The task was to find the biaxial strain in the (0001) plane at which the density of GeSb2Te3Se (R3m) reached 6.35 g/cm³, within 0.01 g/cm³. This was determined with rev-vdW-DF2 calculations in VASP. The calculations could be set up at -1.6, -0.8, 0, +0.8 and +1.6 % and at no other settings.

Run one was done at -0.8 % and gave 6.44 g/cm³. Because stretching a crystal usually lowers its density, and because the value so far was too high, the search continued with +0.8 %. This run gave 6.35 g/cm³. The tolerance was met, and the search ended here.